## Screening crystals of space group I-42d by volume per atom

The question: which of 9 crystals of space group I-42d has a volume per atom of 21.004 Å³, within 0.400 Å³? The volume per atom is calculated with SevenNet-l3i5+D3(BJ) in SevenNet 0.13.0, for one candidate at a time. We start from the mean atomic mass, which is known for all candidates:

```
candidate	mean atomic mass (u)
ZnGeP2	49.99
MgCdS2	50.21
MgCdTe2	97.98
SnO2	50.24
ZnPbP2	83.63
CdSnAs2	95.24
SnS2	60.94
AlAgTe2	97.51
AlAgS2	49.74
```

We use a rule from earlier results for crystals of space group I-42d. A higher mean atomic mass usually comes with a larger volume per atom. This guides the choice.

The first candidate is MgCdS2. Its volume per atom comes out at 23.608 Å³. A lower mean atomic mass should bring the value down. So we try AlAgS2, at 49.74 u. The result is 20.901 Å³. That matches 21.004 Å³. The search ends after two runs.